The question is at which biaxial strain in the (001) plane the volume per atom of GaInP2 (P-4m2) reaches 22.607 Å³, within 0.050 Å³. We answer it with LDA calculations in SIESTA 5.4.2. Keep in mind that calculations are possible at -2, -1, 0, +1 and +2 % and at no other settings.

The first run, at 0 %, gives 22.353 Å³.

Known from physics: stretching a crystal usually gives it more volume. With the current value too low, the search moves to +1 % and obtains 22.578 Å³.

The target is reached within the tolerance after two runs, and the search is complete.